For Pb3TeSe2 (Immm), a density of 8.05 g/cm³ is targeted, with a tolerance of 0.01 g/cm³. The strain along [010] under uniaxial stress is varied, and each setting is calculated with PBE in VASP. The available runs cover the settings -2.4, -1.6, -0.8 and 0 %. No other setting can be run.

A first calculation is made at 0 %. It yields 7.88 g/cm³. The last result was too low. The correction follows from the fact that stretching a crystal usually lowers its density. The next run was made at -1.6 %. This gave 7.99 g/cm³. Following a straight line through the two latest results, the target should lie near -2.47 %. The run is made at -2.4 % and yields 8.05 g/cm³. This value is within the tolerance. The search ends after three runs.